**Finding the biaxial strain in the (001) plane that gives Cd2TeSe (Cm) a target in-plane stress**

I wanted to find the biaxial strain in the (001) plane at which the in-plane stress of Cd2TeSe (Cm) reaches 1.382 GPa, within 0.200 GPa, using PBEsol calculations in VASP. Calculations can be carried out at -2, -1, +1 and +2 % and at no other setting.

Starting point: -2 %, result -1.605 GPa. At this point the result is too low. I know that more stretching needs more tensile stress, so the next setting to try is +1 %. It gave 0.754 GPa. A straight line through the last two runs reaches the target at about +1.8 %. The nearest available setting is +2 %, which gave 1.479 GPa. The result lies within the tolerance of the target, so no further runs are needed.